Calculations with PBEsol in VASP are used to identify which of 10 crystals that contain copper has an entropy at 298 K of 31.9 J/(K·mol of atoms), within 0.7 J/(K·mol of atoms). The candidates are treated one at a time. For each candidate, the volume per atom has been obtained in earlier calculations. These values are as follows.

\begin{tabular}{lrr}
\hline
candidate & structure & volume per atom (Å³) \\
\hline
MgCuSb & half-Heusler & 19.54 \\
Cu4I3Br & P-43m & 25.16 \\
Cu2HgSiS4 & I-42m & 18.82 \\
AlCuPt & Imm2 & 13.38 \\
LiZnCu2 & Heusler & 12.05 \\
Cu2HgSiTe4 & I-42m & 27.38 \\
SrCu2Si2 & I4/mmm & 16.88 \\
Zn2BeCu3 & P-3m1 & 11.52 \\
Al2InCu3O6 & C2/m & 11.08 \\
Al3CoCu & P3m1 & 13.84 \\
\hline
\end{tabular}

The choice is guided by earlier results for crystals that contain copper, in which those with a larger volume per atom mostly also have a higher entropy at 298 K. The search begins with Cu4I3Br, which gives 44.4 J/(K·mol of atoms). The result lies above the target. Moving to a smaller volume per atom, the next candidate is Al3CoCu, at 13.84 Å³, and it gives 24.4 J/(K·mol of atoms). A straight line through the last two results puts the target at a volume per atom of about 18.09 Å³. Cu2HgSiS4 comes nearest among those left, at 18.82 Å³. It gives 31.6 J/(K·mol of atoms). The result matches the target of 31.9 J/(K·mol of atoms), so this is the crystal that was looked for.